Target: a mean nearest-neighbour distance of 2.992 Å, within 0.040 Å. Candidates: 10 crystals that contain lead. Each is calculated in turn with PBEsol in GPAW.

For every candidate the mean atomic mass is known in advance:

| candidate | mean atomic mass (u) |
|---|---|
| SnPbO3 (cubic perovskite) | 75 |
| BaSrPb4 (P2_1/m) | 176 |
| Cd4Pb2Se3S3 (P3m1) | 100 |
| ScPbSe2I (I-4m2) | 107 |
| Pb5Bi (R32) | 207 |
| SnPbTeS (R3m) | 121 |
| VPb2BiO6 (P4/mmm) | 77 |
| CdPbTeS (R3m) | 120 |
| Zn2Pb2TeSe3 (Pm) | 114 |
| CsPbBrCl2 (Pmn2_1) | 98 |

The choice is guided by earlier results for crystals that contain lead: where the mean atomic mass is higher, the mean nearest-neighbour distance is mostly larger as well. The first candidate is Pb5Bi, with a mean nearest-neighbour distance of 3.461 Å. The result exceeds the target, so a crystal with a lower mean atomic mass follows. BaSrPb4, with 176 u, gives 3.174 Å. Since the value is too high, SnPbTeS is tried next for its lower mean atomic mass of 121 u. It gives 2.968 Å. The result lies within the tolerance, so this is the crystal being sought.